For SnO2 (rutile), the share of Sn replaced by Si is changed until the longitudinal speed of sound comes to 9.43 km/s, within 0.20 km/s. Method: PET-OMAD-S. Program: UPET. Runs are available only at 25, 50, 75 and 100 %.

Run 1 at 100 % gives 11.43 km/s.

The first run used the setting at the end of the range, and its value was too high. Only settings on one side remain. The next run uses 50 % and gives 7.67 km/s.

By a straight line through the last two results, the target lies near 73 %. So the next run is at 75 %. It gives 9.36 km/s.

This is within the tolerance. The search ends.

Each run from the text above is listed here in the order it was done.

| share replaced (%) | longitudinal speed of sound (km/s) |
|---|---|
| 100 | 11.43 |
| 50 | 7.67 |
| 75 | 9.36 |